The aim of this part is to find the strain along [001] under uniaxial stress at which the mean nearest-neighbour distance of Mg3Zn4CdO8 (Pm) reaches 1.9846 Å, to within 0.0006 Å, using PBEsol calculations in VASP. Only the settings -2, -1, 0, +1 and +2 % were available for the runs.

The first run, at 0 %, gives 1.9794 Å. It is known that stretching a crystal usually moves its atoms apart. As the current value was too low, this pointed towards +2 %, and that run returned 1.9857 Å.

The target lies between the results at 0 % and +2 %, so the next run was made at +1 %, between the two, and it gives 1.9826 Å. Neither +1 % nor +2 % meets the tolerance, although the target of 1.9846 Å lies between their results and the two settings are neighbours. The closest result is 1.9857 Å, from +2 %. Drawing a straight line between both results gives about +1.6 % for the target.